### Solution: choosing the shear strain ε_xz that gives BN (wurtzite) its wanted energy above the undeformed crystal

For BN (wurtzite), find the shear strain ε_xz at which the energy above the undeformed crystal comes to 6.9 meV/atom within 0.5 meV/atom. Each run is a calculation with LDA in the unnamed code. Only the following settings are available: +0.33, +1.33, +1.67 and +2 %.

A first calculation at +0.33 % yields 0.3 meV/atom. Here the value is too low. It is known that the energy rises as the crystal is deformed further, so +1.33 % is chosen next. The run gives 4.4 meV/atom. The value moved toward the target without reaching it. Going further, to +1.67 %, gives 6.9 meV/atom. At +1.67 % the result is 6.9 meV/atom, which meets the target of 6.9 meV/atom. That took three runs in all.